Among 14 films with (100) faces, the search looks for one with an electron affinity of 5.521 eV, within 0.200 eV. Each candidate is calculated separately with r2SCAN in VASP. Earlier calculations provide the band gap for the candidates as follows.

| candidate | crystal structure | film | band gap (eV) |
|---|---|---|---|
| FeHO2(100) | Pmn2_1 | 8.3 Å | 0.6 |
| HfO2(100) | C2/m | 6.3 Å | 3.7 |
| BaH2(100) | Pnma | 13.3 Å | 3.2 |
| HfSnO4(100) | Cmmm | 10.1 Å | 1.7 |
| TiWO5(100) | Pmn2_1 | 7.6 Å | 2.6 |
| CsCSN(100) | Pnma | 7.9 Å | 4.8 |
| B2Te5(100) | I4/m | 11.5 Å | 0.8 |
| MgGa2SiN4(100) | I-42m | 11.4 Å | 0.4 |
| GaInSb2(100) | Pmn2_1 | 8.9 Å | 0.9 |
| Hg5TeSe4(100) | I-4m2 | 4.4 Å | 1.2 |
| SiGe4(100) | C2/m | 17.2 Å, H-capped | 1.0 |
| SiGeO4(100) | Cmmm | 15.3 Å | 3.6 |
| SrCaTi2O6(100) | I-42m | 8.1 Å | 2.8 |
| In5Sb3P2(100) | Imm2 | 8.9 Å | 1.3 |

The choice of candidate follows a trend from earlier results for films with (100) faces: where the band gap is larger, the electron affinity is mostly smaller. The first run, for BaH2(100), yields an electron affinity of 1.711 eV. Since the value is below the target, a crystal with a smaller band gap is chosen next. This is MgGa2SiN4(100), at 0.4 eV, and it gives 5.652 eV. The result is close enough to the target, and the search stops at this crystal.